Target: a formation energy of -2.43 eV/atom for BPO4 (I-4), within 0.10 eV/atom. I vary the share of O replaced by S and calculate with PBEsol, using Quantum ESPRESSO 7.5. My choice is limited to 0, 25, 50, 75 and 100 %.

I start at 25 %. It gives -1.80 eV/atom. The result is too high. With only one point I do not know which way to move, so I run 50 %: -1.22 eV/atom. The last step moved away from the target. So I try 0 %, on the other side. Result: -2.41 eV/atom. That is within the tolerance, so I stop here.